For Ta3Nb5N8 (Pm), the pressure is sought at which the mean nearest-neighbour distance comes to 2.177 Å (within 0.001 Å). Calculations with PBEsol in the unnamed code were used for this. Apart from 0, 4, 8 and 16 GPa, no settings are accessible to the runs.

The first run, at 0 GPa, gives 2.185 Å.

The value so far is too high. Since pressure usually brings the atoms closer together, the next run uses 8 GPa, which gives 2.170 Å.

A straight line through the last two runs reaches the target at about 4.3 GPa. The nearest available setting is 4 GPa, which gives 2.177 Å.

That lies within the tolerance, and no further runs were needed.